The aim is to find the pressure that brings the mean nearest-neighbour distance of InCuAu2Sn4 (Pmn2_1) to 2.7299 Å, to within 0.0008 Å. Calculations use PET-MAD-S 1.6 in UPET. Runs can only be done at 0, 0.5, 1 and 1.5 GPa.

A first run at 0 GPa returns 2.7459 Å. The value so far is too high. Since pressure usually brings the atoms closer together, the next run uses 0.5 GPa, which gives 2.7403 Å. Linearly, the last two runs point to about 1.43 GPa. Running at 1.5 GPa, the nearest available, yields 2.7298 Å. Since this falls within the tolerance, no further run is needed.